**Poisson's ratio of InP (zinc blende) as a function of pressure**

Task: find the pressure at which InP (zinc blende) has a Poisson's ratio of 0.2954, give or take 0.0030. Each run uses LDA in VASP. We can only run the calculations at 0, 2, 4 and 6 GPa.

We start at 6 GPa. The result is 0.3491. Starting at an extreme setting gave a value that was too high. Only one direction is now open. The next run uses 4 GPa and returns 0.3335. On a straight line through the last two results, the target lies at about −0.9 GPa. At 0 GPa, the nearest available setting, we get 0.2941. That is close enough to 0.2954. The search stops after three runs.